Among 12 sulfur interstitials in crystals that contain sulfur, which has a defect formation energy of 0.88 eV, within 0.05 eV? To find out, we calculated the defect formation energy of one candidate at a time with PBE+D3(BJ) in GPAW.

Below, the candidates are listed together with their maximum shift of a host atom from earlier calculations.

```
candidate,crystal structure,defect,max. shift of a host atom (Å)
ZrTiS4,P-3m1,"S interstitial, +1% biaxial strain in the (0001) plane, cell of 25 atoms",1.03
TiSnSeS3,P3m1,"S interstitial, cell of 25 atoms",0.33
GeSeS,P3m1,"S interstitial, cell of 25 atoms",0.47
Ga2SeS,P-3m1,"S interstitial, cell of 33 atoms",0.86
Mo2Se3S,P-3m1,"S interstitial, cell of 37 atoms",1.48
PtSnS4,P2/m,"S interstitial, cell of 25 atoms",1.38
GaS,R-3m,"S interstitial, cell of 29 atoms",1.22
CuBiSCl2,Cmcm,"S interstitial, cell of 31 atoms",1.09
Ga8Te2Se5S,Pm,"S interstitial, cell of 33 atoms",1.24
HfSeS,P3m1,"S interstitial, cell of 28 atoms",1.05
NbS2,P6_3/mmc,"S interstitial, cell of 25 atoms",2.46
ZrSnSeS3,P3m1,"S interstitial, cell of 25 atoms",1.05
```

In earlier results for sulfur interstitials in crystals that contain sulfur, the maximum shift of a host atom and the defect formation energy mostly rise together, so that a larger maximum shift of a host atom goes with a higher defect formation energy. We use this to pick candidates. The search begins with the S interstitial in Ga2SeS. Its defect formation energy is 0.23 eV. The result falls short of the target, which points to a crystal with a larger maximum shift of a host atom. For the S interstitial in Mo2Se3S, with 1.48 Å, the value is 1.51 eV. From the last two results, a straight line suggests a maximum shift of a host atom of about 1.17 Å. The nearest candidate still available is the S interstitial in GaS, with 1.22 Å, and its result is 1.75 eV. The rule of thumb fails for the S interstitial in GaS, whose result lies further from the target. The maximum shift of a host atom alone does not determine the outcome, so we proceed with further candidates. Since the result is too high, we moved to a smaller maximum shift of a host atom and calculated the S interstitial in ZrTiS4 (1.03 Å), obtaining 0.92 eV. With this result, the crystal is identified after four runs.